Setting the density of LaLuAl2O6 (P-3m1) by variation of biaxial strain in the (11-20) plane

This entry records a search for the biaxial strain in the (11-20) plane at which LaLuAl2O6 (P-3m1) has a density of 6.001 g/cm³, to within 0.007 g/cm³. All runs use PBE in GPAW 26.7.0. No settings other than 0, +0.75, +1.5 and +2.25 % could be computed in this series.

At 0 %, the result was 6.051 g/cm³.

Since the value so far is too high and stretching a crystal usually lowers its density, the search continued with +1.5 %. This run gave 5.982 g/cm³.

The last two results, joined by a straight line, indicate roughly +1.09 %. At +0.75 %, the closest setting, the result was 6.018 g/cm³.

No available setting gives a result within the tolerance. The two settings on either side of the target of 6.001 g/cm³ are +0.75 % and +1.5 %, and the closer of them is +0.75 %, which gave 6.018 g/cm³. Linear interpolation between their results indicates a setting of about +1.10 %.

A complete record of the runs, arranged in the order in which they were performed, is given below.

```
strain (%)  density (g/cm³)
0                     6.051
1.5                   5.982
0.75                  6.018
```